At which biaxial strain in the (001) plane does the density of CdAs2 (I4_122) come to 5.979 g/cm³, within 0.008 g/cm³? We determine this with PBEsol in Quantum ESPRESSO. Calculations are possible at -2.4, -1.6, -0.8 and 0 % and at no intermediate or further settings.

Our first run uses -2.4 % and returns 6.034 g/cm³. The value so far is too high. Since stretching a crystal usually lowers its density, the next run moves to -0.8 %, which gives 5.929 g/cm³. A straight line through the last two runs reaches the target at about -1.56 %. The nearest available setting is -1.6 %, and it gives 5.984 g/cm³. This is close enough to the target of 5.979 g/cm³, which ends the search after three runs.

The following table summarises all of these runs in the sequence in which they are carried out.

| strain (%) | density (g/cm³) |
|---|---|
| -2.4 | 6.034 |
| -0.8 | 5.929 |
| -1.6 | 5.984 |